We want the biaxial strain in the (0001) plane at which the volume per atom of Bi2TeI (R-3m) comes to 35.56 Å³, give or take 0.07 Å³. Calculations with PBE+D3(BJ) in Quantum ESPRESSO 7.5 should tell us. For this study, runs are limited to -3.6, -2.4, -1.2 and 0 %, with nothing in between.

First up is 0 %, giving 36.41 Å³. So far the result is too high. We know that stretching a crystal usually gives it more volume, so that points to −1.2 % as the next setting. It gives 36.07 Å³. The last step went the right way but not far enough, so we go further, to −2.4 %. It gives 35.71 Å³. Right direction, not enough distance. The next run is further on, at −3.6 %, and gives 35.35 Å³. No setting hits the target. The target of 35.56 Å³ falls between the results for −3.6 % and −2.4 %, but neither lands within the tolerance. The closest is −2.4 %, at 35.71 Å³. A straight line between the two puts the target at roughly −2.9 %.